Finding the biaxial strain in the (0001) plane that gives ZrMoTeSe3 (P3m1) a chosen mean nearest-neighbour distance

For ZrMoTeSe3 (P3m1), the task is to locate the biaxial strain in the (0001) plane that gives a mean nearest-neighbour distance of 2.6540 Å, with a tolerance of 0.0006 Å. The runs are done with rev-vdW-DF2 in VASP. Runs exist for -2.4, -1.6, -0.8 and 0 % and for no other settings, so the question has to be answered on this grid.

Our first run is at 0 %. It gives 2.6581 Å. As stretching a crystal usually moves its atoms apart, and the present value is too high, the search moves towards -1.6 %. With this setting we obtain 2.6522 Å. A linear estimate based on the last two runs places the target at roughly -1.11 %. At -0.8 %, the closest setting we can use, the result is 2.6551 Å. Since -1.6 % and -0.8 % are adjacent settings and the target of 2.6540 Å lies between their results, the search cannot be refined any further. Neither result is within the tolerance. We report -0.8 % as the closer one, with 2.6551 Å. Drawing a straight line between the two results, the target would be reached at about -1.10 %.